This brief searches 11 crystals that contain arsenic for one whose minimum direct gap is 1.50 eV, to within 0.05 eV. Each candidate is calculated in turn with PBEsol, using VASP 6.6.1.

For each candidate, the formation energy is already available from earlier calculations.

| candidate | structure | formation energy (eV/atom) |
|---|---|---|
| Al3In2SbAs4 | R3m | -0.2569 |
| AlIn2As3 | I-4m2 | -0.2633 |
| GaB4As5 | Cm | 0.0144 |
| Al3GaAs2P2 | P3m1 | -0.4572 |
| AlGa7As5P3 | Pm | -0.3572 |
| TaRuAs | half-Heusler | -0.4149 |
| AlGa2SbAs2 | I-4m2 | -0.2631 |
| Zn2SiGeAs4 | Pc | -0.1354 |
| Mg3AsN | Pnma | -0.8043 |
| Cu3AsSe3 | R3c | -0.0671 |
| Al3InAs2P2 | C2 | -0.4234 |

Among crystals that contain arsenic, a higher formation energy mostly goes with a smaller minimum direct gap, according to earlier results. The search uses this to choose the next candidate.

Calculating Al3GaAs2P2 first gives a minimum direct gap of 1.30 eV. Since the value is too low, we turn to Mg3AsN, with a lower formation energy of -0.8043 eV/atom. The result is 1.48 eV. This crystal meets the target within the tolerance, which ends the search after two runs.